I ran LDA in VASP to find the pressure at which BAsO4 (I-4) reaches a volume per atom of 10.289 Å³. The tolerance was 0.080 Å³. I can only run it at 0, 2.5, 5 and 10 GPa.

At 0 GPa, the first result is 11.169 Å³. Right now the value is too high. Since pressure lowers the volume per atom, I moved to 5 GPa. The value there is 10.257 Å³. That is within the tolerance, so the search stops here. By interpolation between the runs, 10.289 Å³ falls at about 4.82 GPa.